## Which biaxial strain in the (001) plane gives ZrPtSi (half-Heusler) the wanted volume per atom

Search over the biaxial strain in the (001) plane for ZrPtSi (half-Heusler), target volume per atom 18.998 Å³, tolerance 0.010 Å³. Method PBE, program GPAW 26.7.0. Runs can be set up at -1.5, -1, -0.5 and 0 %. Intermediate settings are not possible.

Starting at 0 %, the result is 19.160 Å³. With the value too high, -0.5 % is taken next, since stretching a crystal usually gives it more volume. Obtained: 19.076 Å³. A linear estimate gives about -0.96 %. Run at -1 %, nearest possible: 18.993 Å³. That meets the target 18.998 Å³ within tolerance. Search stopped after three runs.